The maximum atomic spin moment of crystals of the NiAs type: a search for a target value

Our goal is a maximum atomic spin moment of 2.256 μB, within 0.060 μB, and the candidates are 8 crystals of the NiAs type. Each is calculated separately with r2SCAN using VASP 6.6.1. The structures used here were not relaxed with the same method but had been relaxed beforehand with PBEsol.

From earlier calculations, we know the density of states near the Fermi level of each candidate. The values are collected in the table below.

| candidate | DOS within 0.2 eV of the Fermi level (states/eV per atom) |
|---|---|
| MnSi | 0.58 |
| MnP | 0.54 |
| MnBi | 0.39 |
| MnN | 0.52 |
| CrSb | 0.40 |
| GdAs | 0.09 |
| CoCu | 0.53 |
| MnAs | 0.46 |

Among crystals of the NiAs type, a higher density of states near the Fermi level has mostly gone together with a smaller maximum atomic spin moment in earlier results, and the search uses this to decide which candidate to try.

We start with MnN, for which the calculation gives 2.631 μB.

That result is too high, so a crystal with a higher density of states near the Fermi level comes next: MnP, whose density of states near the Fermi level is 0.54 states/eV per atom. It gives 2.427 μB.

Because the last value is too high, the next candidate should have a higher density of states near the Fermi level. MnSi, at 0.58 states/eV per atom, is chosen and yields 2.226 μB.

This crystal is therefore the one the search was looking for.